## BaYSe2F (P4/mmm): choice of biaxial strain in the (001) plane for a target birefringence

At what biaxial strain in the (001) plane does the birefringence of BaYSe2F (P4/mmm) reach -0.4265, within 0.0020? Calculations with PBEsol in Quantum ESPRESSO 7.5 answer this. No setting other than -3, -2, -1 and 0 % is open for a run.

The first run, at 0 %, gives -0.3945. The search began at the end of the range. That first value was too high. So the remaining settings all lie on one side. Next comes −2 %, which gives -0.4121. A linear estimate from the last two runs puts the target near −3.6 %. The run is made at −3 %, the closest available setting. The result is -0.4258. The result meets the target within the tolerance. No further runs are needed.